The question addressed here is which share of As replaced by Sb yields a bulk modulus of 66.1 GPa for AlAs (zinc blende), within 2.0 GPa. It is answered by MACE-MPA-0 calculations in MACE. Runs are possible at 0, 25, 50, 75 and 100 % only, and no other settings were considered.

Starting at 100 %, the calculation yields 53.7 GPa.

A value that was too low was obtained at the extreme setting used first, so that only one side of the range was left to be searched. The calculation with 50 % gave 60.3 GPa.

A straight line through the last two results reaches the target at about 6 %. The nearest available setting, 0 %, gives 85.6 GPa.

The target lies between the results at 0 % and 50 %, so the next calculation is carried out at 25 %, giving 70.3 GPa.

Between the neighbouring settings 25 % and 50 %, the calculated values enclose the target of 66.1 GPa, yet neither is close enough to it. Of the two, 25 % is closer, giving 70.3 GPa. The target is estimated by linear interpolation to be reached near 36 %.